**Choice of a crystal with a prescribed volume per atom from crystals of space group I4/mmm**

I searched 12 crystals of space group I4/mmm for a volume per atom of 27.69 Å³ within 0.90 Å³. The volume per atom of each candidate was computed individually with PBE in VASP 6.6.1. The search draws on the known mean atomic mass of each candidate, given in this table.

| candidate | mean atomic mass (u) |
|---|---|
| Pb3Te2Se | 159.3 |
| Zn3O | 53.0 |
| Si2GeF4 | 29.3 |
| Y2GeS | 70.6 |
| Sc2As3Se3 | 68.9 |
| Ca3O | 34.1 |
| Na2Hf2Cd | 103.1 |
| Tl2As | 161.2 |
| MgH2 | 8.8 |
| Be3Te2S | 52.4 |
| NaTaO2 | 59.0 |
| Ga2As3 | 72.8 |

In earlier results for crystals of space group I4/mmm, those with a higher mean atomic mass mostly had a larger volume per atom. I relied on this when choosing the next candidate.

A first calculation for Be3Te2S gave 19.39 Å³.

With the result too low, a higher mean atomic mass was called for, and Na2Hf2Cd (103.1 u) came next, giving 37.52 Å³.

From the last two results, a linear estimate pointed to a mean atomic mass of about 75.6 u. Among the remaining candidates, Ga2As3 was closest, with 72.8 u, and its result was 27.36 Å³.

This crystal is the one that was sought, and the search ended after three runs.